Task: find which of 9 crystals of space group P4/nmm that contain germanium has an elastic constant C33 of 161 GPa, within 4 GPa. Elastic constant C33 calculated one candidate at a time with PET-OMat-S in UPET 0.3.1. Earlier calculations give the following mean nearest-neighbour distance for the candidates.

```
candidate   mean nearest-neighbour distance (Å)
AlFe2Co4Ge                               2.4643
NiPd2IrGe2                               2.4413
PdRuGe                                   2.4670
HfTiGe                                   2.6536
TiVGe                                    2.5892
VSiGe                                    2.6001
MnInGe                                   2.6258
MnZnGe                                   2.5283
NaZnGe                                   2.7817
```

Earlier results for crystals of space group P4/nmm that contain germanium show that a larger mean nearest-neighbour distance mostly goes with a lower elastic constant C33. This guides the choice of candidates here. The first candidate, PdRuGe, gives 255 GPa. Above target, so larger mean nearest-neighbour distance next: MnInGe, mean nearest-neighbour distance 2.6258 Å, gives 159 GPa. This is the crystal sought. Search closed.